Ba2TaBiO6 (Fm-3m): the strain along [001] under uniaxial stress that gives a chosen uniaxial stress

For Ba2TaBiO6 (Fm-3m), the strain along [001] under uniaxial stress is sought at which the uniaxial stress equals −4.7 GPa to within 0.4 GPa. The runs use PBE in VASP 6.6.1. Calculations can be done at -2, -1, +1 and +2 % and at no other setting.

The first value, obtained at −1 %, is −2.3 GPa. It is known that more stretching needs more tensile stress. With the current value too high, the search continues at −2 %, which yields −4.9 GPa. The run at −2 % gives −4.9 GPa, which meets the target. The search took two runs. An interpolation between runs puts the exact value of −4.7 GPa at about −1.92 %.